For AlInSbP (Pmm2), the question is what biaxial strain in the (010) plane gives a minimum direct gap of 0.545 eV, within 0.020 eV. Runs at different settings were calculated in GPAW with GLLB-SC. A separate method, r2SCAN, was used to relax the crystal structures before these calculations were made. It should be kept in mind that runs are possible only at -1.5, -0.75, 0, +0.75 and +1.5 %.

The search starts at 0 %, where the result is 0.772 eV. The value is above the target. Since a single run does not show the direction, a second run at −0.75 % is needed, and it gives 0.672 eV.

From the last two runs, a straight line would reach the target near −1.70 %. Since the nearest available setting is −1.5 %, the next run uses it and gives 0.546 eV. This meets the target of 0.545 eV within the tolerance, and the search ends.